# Identifying a crystal with a given band gap among crystals that contain selenium

We sought to identify which of 13 crystals that contain selenium has a band gap of 1.33 eV, to within 0.08 eV, by calculating the band gap of one candidate at a time with r2SCAN in VASP 6.6.1.

Below, the candidates are listed together with their previously known mean atomic mass.

| candidate | mean atomic mass (u) |
|---|---|
| Cs2Se (Fdd2) | 115 |
| LiAsSe2 (R-3m) | 60 |
| Zn2CdTe2Se (Cm) | 96 |
| YHSe (P-6m2) | 56 |
| Zn2Cd4Se5S (Cm) | 84 |
| Mg4Se3O (Pm-3m) | 44 |
| Cd5Hg3SeS7 (P3m1) | 92 |
| Y2Se3 (Immm) | 83 |
| Pb8TeSe7 (C2/m) | 146 |
| Al3InAg4Se8 (C2) | 79 |
| GeSn4PbSe6 (C2/m) | 102 |
| Hg5Te4Se (R3m) | 159 |
| Sn3PbSeS3 (P4/mmm) | 92 |

For crystals that contain selenium, previous calculations indicate that those with a higher mean atomic mass mostly have a smaller band gap, and the next candidate was chosen on this basis.

1. We began with YHSe, for which the band gap was calculated to be 2.07 eV.
2. With the result above the target, the search moved to Zn2Cd4Se5S, whose mean atomic mass is higher at 84 u, and obtained 1.30 eV.

As the value lies within the tolerance, this is the crystal sought, found after two runs.